The task is to find a crystal with a density of states near the Fermi level of 0.58 states/eV per atom, within 0.02 states/eV per atom, among 11 crystals that contain niobium. The density of states near the Fermi level of each candidate is computed separately with PBEsol in VASP. From earlier calculations, the candidates have the following mean nearest-neighbour distance:

| candidate | structure | mean nearest-neighbour distance (Å) |
|---|---|---|
| NbMnC2 | Amm2 | 1.860 |
| RbNb2O5 | Cmmm | 2.100 |
| Hf2NbN3 | I4/mmm | 2.191 |
| Nb2Cd3As4 | P-43m | 2.563 |
| Nb4P3C | Pmmm | 2.363 |
| TiNbCu3 | I4mm | 2.553 |
| NbWCN | Pm | 1.979 |
| ZrNbN | P3m1 | 2.201 |
| NbW3 | Fm-3m | 2.753 |
| Hf2Nb2SiN5 | Immm | 2.113 |
| Sc2TaNbAg4 | Pmm2 | 2.879 |

The choice is guided by a trend seen in earlier results for crystals that contain niobium: a larger mean nearest-neighbour distance mostly comes with a higher density of states near the Fermi level.

Start with Nb2Cd3As4. The result is 0.70 states/eV per atom. The result exceeds the target. We therefore choose Nb4P3C, whose mean nearest-neighbour distance is smaller (2.363 Å), and obtain 0.57 states/eV per atom. The search therefore ends with this crystal.